**Crystals that contain zirconium: selection by maximum zone-centre phonon frequency without LO shift**

Objective: a maximum zone-centre phonon frequency without LO shift of 585.5 cm⁻¹ ± 10.0 cm⁻¹ among 9 crystals that contain zirconium. Method: PET-MAD-S 1.6 in UPET 0.3.1, one candidate per run.

Earlier calculations give the following values of volume per atom for the candidates.

\begin{tabular}{lr}
\hline
candidate & volume per atom (Å³) \\
\hline
ZrCuSi2 (P4/nmm) & 15.49 \\
Zr10AlGaPb6 (P-31m) & 22.30 \\
Zr10AlGaSb6 (P-31m) & 21.30 \\
ZrTaC2 (P4/mmm) & 12.02 \\
ZrTaCN (P4/mmm) & 11.68 \\
Zr2Ti3N5 (C2/m) & 10.68 \\
ZrHfN2 (P4/mmm) & 11.89 \\
ZrHfNbN3 (P3m1) & 11.56 \\
Zr2Pb2P3Cl3 (P-6m2) & 23.22 \\
\hline
\end{tabular}

In earlier results for crystals that contain zirconium, volumes per atom and maximum zone-centre phonon frequencies without LO shift mostly moved in opposite directions: a larger volume per atom, a lower maximum zone-centre phonon frequency without LO shift. This trend guides the selection here. Starting with Zr10AlGaPb6, the calculated maximum zone-centre phonon frequency without LO shift is 327.7 cm⁻¹. The value falls short of the target. Next is Zr2Ti3N5, which has a smaller volume per atom (10.68 Å³). Result: 587.9 cm⁻¹. This crystal meets the target, and no further candidates need to be checked.